Which thickness of a film with (0001) faces gives SiO2 (P3_121) a band gap of 3.652 eV, within 0.010 eV? Runs with PBEsol in GPAW settle the question. Structural relaxation preceded these calculations and used PBE. Calculations are available only at the following settings: 5.5, 7.4, 9.2 and 11 Å.

A first run is made at 5.5 Å. It gives 3.449 eV.
Since the first run sat at the edge of the available settings and fell short, the next run uses 7.4 Å from the remaining side. The result is 3.527 eV.
The last step fell short of the target, so the search continues to 9.2 Å, which gives 3.612 eV.
The change was in the right direction but too small. Going on to 11 Å gives 3.657 eV.
This meets the target of 3.652 eV: 11 Å gives 3.657 eV, after four runs.